## Locating a target value of bulk modulus among crystals of space group P-43m

The aim of this search is to identify, among 13 crystals of space group P-43m, one whose bulk modulus equals 175 GPa to within 6 GPa. Each candidate was calculated individually with MACE 0.3.16 at the MACE-MPA-0 level. Earlier calculations provide the mean nearest-neighbour distance for every candidate. These values are collected in the following table.

```json
[
  {"candidate": "Sn3P4", "mean nearest-neighbour distance (Å)": 2.56},
  {"candidate": "In4SbAs3", "mean nearest-neighbour distance (Å)": 2.72},
  {"candidate": "Rb4TiSe4", "mean nearest-neighbour distance (Å)": 2.88},
  {"candidate": "Ti4Pt4SiGe3", "mean nearest-neighbour distance (Å)": 2.57},
  {"candidate": "Li4Mg4As3P", "mean nearest-neighbour distance (Å)": 2.65},
  {"candidate": "Ga4Sb3P", "mean nearest-neighbour distance (Å)": 2.51},
  {"candidate": "Si7Ge", "mean nearest-neighbour distance (Å)": 2.38},
  {"candidate": "Cd4Te3Se", "mean nearest-neighbour distance (Å)": 2.78},
  {"candidate": "Ti3V5Cr16", "mean nearest-neighbour distance (Å)": 2.52},
  {"candidate": "Li4Mg4AsP3", "mean nearest-neighbour distance (Å)": 2.61},
  {"candidate": "Si3SnC4", "mean nearest-neighbour distance (Å)": 1.95},
  {"candidate": "Al4Sb3P", "mean nearest-neighbour distance (Å)": 2.52},
  {"candidate": "In4Sb3P", "mean nearest-neighbour distance (Å)": 2.71}
]
```

For crystals of space group P-43m, earlier calculations indicate that the bulk modulus is mostly lower where the mean nearest-neighbour distance is larger. This relation informed the order in which candidates were examined.

For Al4Sb3P, taken first, the result is 58 GPa.

The value lies below the target. The next candidate, Si3SnC4, has a smaller mean nearest-neighbour distance of 1.95 Å and yields 176 GPa.

The search thus ends with this crystal, whose value agrees with the target of 175 GPa within the tolerance.